The question was what biaxial strain in the (0001) plane brings the density of In2SeS (P-3m1) to 5.084 g/cm³, give or take 0.007 g/cm³. I searched for the answer with PBE+D3(BJ) in VASP 6.6.1. Runs are possible only at -0.5, 0, +0.5 and +1 %.

I started at 0 % and got 5.072 g/cm³.

The last result was too low, and since stretching a crystal usually lowers its density, -0.5 % was the sensible next setting. That run gave 5.105 g/cm³. I could not find a setting within the tolerance. The target, 5.084 g/cm³, lies between what I got for -0.5 % and for 0 %, which are next to each other in the list. 0 % is closer, with 5.072 g/cm³, and linear interpolation suggests the target would be reached near -0.18 %.